Our task is to find the strain along [001] under uniaxial stress that brings the minimum direct gap of NbFeSb (half-Heusler) to 0.99 eV, within 0.01 eV. Each trial is a calculation with PBE, run in PySCF 2.15.1. Before these calculations, each structure had been relaxed with PBEsol. Not every setting can be computed. The runs are limited to 0, +1.5, +3 and +4.5 %.

A first calculation at 0 % gives 1.10 eV. The first setting tried was the outermost one available. The value it produced was too high. Only one direction is left open. The next run uses +3 % and returns 0.99 eV. The result lies within the tolerance, so no further runs are needed.